### Determination of the biaxial strain in the (0001) plane that yields a prescribed volume per atom in Li4TaV2BiO12 (R3)

The biaxial strain in the (0001) plane at which the volume per atom of Li4TaV2BiO12 (R3) reaches 10.369 Å³, within 0.020 Å³, is sought here by calculations with PBEsol in VASP 6.6.1. The settings considered here are restricted to 0, +0.8, +1.6 and +2.4 %.

An initial run is made at 0 % and results in 10.135 Å³. It is known that stretching a crystal usually gives it more volume. With the current value too low, the calculation was therefore repeated at +0.8 %, which yielded 10.252 Å³. A linear estimate from the last two runs places the target near +1.60 %. The closest setting available is +1.6 %, and it yields 10.372 Å³. With this value, the target of 10.369 Å³ is met within the tolerance, so the search was ended after three runs.